Among 16 crystals of space group Cmmm that contain hydrogen, we look for one whose density is 13.534 g/cm³, allowing 0.500 g/cm³. Each candidate's density is calculated in turn using PBE in the unnamed plane-wave code. For each candidate, the mean atomic mass is known in advance, as the following table shows.

| candidate | mean atomic mass (u) |
|---|---|
| GaH3 | 18.19 |
| RbH3 | 22.12 |
| Sc3H | 33.97 |
| TaH | 90.98 |
| Mg4H | 19.65 |
| NaH4 | 5.40 |
| MoH3 | 24.74 |
| CoSbH4 | 30.79 |
| K2H | 26.40 |
| OsH2 | 64.08 |
| Sc3H2 | 27.38 |
| LiH5 | 2.00 |
| Sc6H | 38.68 |
| AlB2H2 | 10.12 |
| ZnH2 | 22.47 |
| Mg8Si4H | 23.68 |

For crystals of space group Cmmm that contain hydrogen, earlier results indicate that the mean atomic mass and the density mostly rise together, with a higher mean atomic mass going with a higher density. We let this guide the search. For the first candidate, K2H, the calculation gives 0.852 g/cm³. The result is too low, so we pick TaH, which has a higher mean atomic mass of 90.98 u. Its calculation gives 13.398 g/cm³. We have therefore found the crystal in question and can stop here.